Sought here is the biaxial strain in the (010) plane that gives TaNbP2 (Imm2) a minimum optical phonon frequency of 170.43 cm⁻¹ within 0.50 cm⁻¹. The values come from PBEsol in VASP. Sampling is restricted to -3, -2, -1 and 0 %, with nothing in between.

A first calculation at 0 % returns 163.69 cm⁻¹.

Too low: that was the outcome of the first run, made at the end of the available range. With the search now confined to one side, -2 % is tried next and gives 170.15 cm⁻¹. The target of 170.43 cm⁻¹ is met within the tolerance, and the search is complete after two runs.